### A target transverse speed of sound among crystals that contain tantalum

For 12 crystals that contain tantalum, PET-OMAD-S calculations in UPET determine the transverse speed of sound one crystal at a time until one matches 3.15 km/s within 0.08 km/s. Earlier calculations give the mean nearest-neighbour distance of each candidate, listed below.

```
candidate           mean nearest-neighbour distance (Å)
Ta5Nb (P2/m)                                     2.8182
Ta2MoB6 (R-3m)                                   1.9752
Ta2VC3 (P-3m1)                                   2.1530
TaNbRu2Sb2 (P-4m2)                               2.6507
Hf2TaC2N (P3m1)                                  2.2316
TaMoSi (P-62m)                                   2.5467
TaBeSi (P6_3/mmc)                                2.2961
HfTa6C7 (Immm)                                   2.2209
Ta5W4Mo (P4/mmm)                                 2.7730
YTaSe4 (P2/c)                                    2.5577
Ta2Nb2Si3Ge (Pm)                                 2.6217
TaCo2Rh (P4/mmm)                                 2.5972
```

Among crystals that contain tantalum, a larger mean nearest-neighbour distance mostly goes with a lower transverse speed of sound, according to earlier results. The search uses this to pick candidates.

For YTaSe4, the first candidate, the calculation yields 1.85 km/s. The result falls short of the target. We pick Ta2VC3, with a smaller mean nearest-neighbour distance of 2.1530 Å, and obtain 3.77 km/s. The last two results, joined by a straight line, point to a mean nearest-neighbour distance of about 2.2837 Å. Of the candidates left, TaBeSi lies closest with 2.2961 Å. It gives 3.59 km/s. Since the value is too high, we move to a larger mean nearest-neighbour distance and calculate TaMoSi (2.5467 Å), which yields 3.20 km/s. This crystal meets the target, and the search ends.